For Ba3NbRhO7 (I4mm), we search for the biaxial strain in the (100) plane at which the mean nearest-neighbour distance equals 2.1772 Å within 0.0010 Å. All runs use PBEsol in VASP 6.6.1. Only -1.2, 0, +1.2 and +2.4 % are available as settings for the runs.

We begin with 0 %. The result is 2.1635 Å. We know that stretching a crystal usually moves its atoms apart. With the current value too low, this points to +2.4 %, which yields 2.1773 Å. We accept this result, since it falls within the tolerance around the target 2.1772 Å. The search ends after two runs.